Using the unnamed code with r2SCAN+SOC, we calculate the work function of 8 films that contain molybdenum one at a time, until one reaches 4.670 eV within 0.020 eV. Below, each candidate is listed with its mean nearest-neighbour distance from earlier calculations.

```
candidate          crystal structure                    film  mean nearest-neighbour distance (Å)
V6Mo(11-20)                      R-3                  11.1 Å                                 2.48
MoP(11-20)                   WC type                   8.1 Å                                 2.41
W3Mo(010)                       Cmmm                   6.7 Å                                 2.68
TaMoN(110)                    P4/nmm                  10.8 Å                                 2.15
TiMo(010)                       Cmmm                  11.7 Å                                 2.66
Ta3WMo2(110)                  P4/mmm                   9.0 Å                                 2.73
TiMo8(110)                    I4/mmm                  13.3 Å                                 2.68
Ti2ReMoSi2(10-10)                  –  8 Å, Mo at the surface                                 2.48
```

For films that contain molybdenum, earlier results mostly pair a larger mean nearest-neighbour distance with a larger work function. Candidates are picked with this in mind. For TaMoN(110), the first candidate, the result is 3.776 eV. The value lies below the target. Next is TiMo(010), whose mean nearest-neighbour distance of 2.66 Å is larger, and it gives 4.683 eV. Here the search ends, since this is the crystal that was looked for.